Finding the biaxial strain in the (11-20) plane that gives MgTe (wurtzite) a chosen volume per atom

The aim here is to find the biaxial strain in the (11-20) plane at which the volume per atom of MgTe (wurtzite) comes to 33.571 Å³, within 0.060 Å³. Each step is a PBEsol calculation run in VASP. Since calculations could be done at -2, -1, 0, +1 and +2 % only, the question must be answered among these values.

The search opens with a run at −1 %, which gives 33.114 Å³.

With the value too low, the relevant fact is that stretching a crystal usually gives it more volume. Accordingly the next run uses +1 %, giving 33.723 Å³.

The target is bracketed by −1 % and +1 %, so we run at 0 % next and find 33.408 Å³.

The results for the adjacent settings 0 % and +1 % straddle 33.571 Å³, and neither is close enough. Of the two, +1 % is nearer, giving 33.723 Å³. Drawing a straight line between the two results, one would expect to reach the target at about +0.5 %.